**Which of the crystals that contain lead has the band gap we want?**

Among 10 crystals that contain lead, which one has a band gap of 2.95 eV, within 0.10 eV? I find out with r2SCAN calculations in GPAW 26.7.0, one crystal at a time. All calculations start from structures relaxed with another method, PBEsol. For each candidate I already have the mean atomic mass, shown in the table below.

| candidate | structure | mean atomic mass (u) |
|---|---|---|
| CsPbI3 | cubic perovskite | 144.16 |
| MgPbTeSe | P3m1 | 109.52 |
| ZrTiPb2O6 | R3m | 64.95 |
| Ge3Pb4C | Amm2 | 132.34 |
| Ge7Pb | P3m1 | 89.45 |
| ZrTiPb2O6 | Fm-3m | 64.95 |
| HgPbO3 | R-3c | 91.16 |
| BaHf2PbO6 | Pmm2 | 79.75 |
| MgPbS2 | R-3m | 73.91 |
| InPb | C2/m | 161.01 |

For crystals that contain lead, a higher mean atomic mass has mostly gone with a smaller band gap in earlier results, and this guides my choice. For CsPbI3, the first candidate, I get a band gap of 1.53 eV. Since the value is too low, I move to MgPbTeSe, whose mean atomic mass is lower at 109.52 u. The result is 1.22 eV. Against the rule of thumb, MgPbTeSe takes me further from the target. The mean atomic mass alone does not decide the result, and I go on. I need a higher value, so I go to a crystal with a lower mean atomic mass. For ZrTiPb2O6 (R3m), with 64.95 u, I get 2.95 eV. So this crystal is the one I wanted, and I stop here.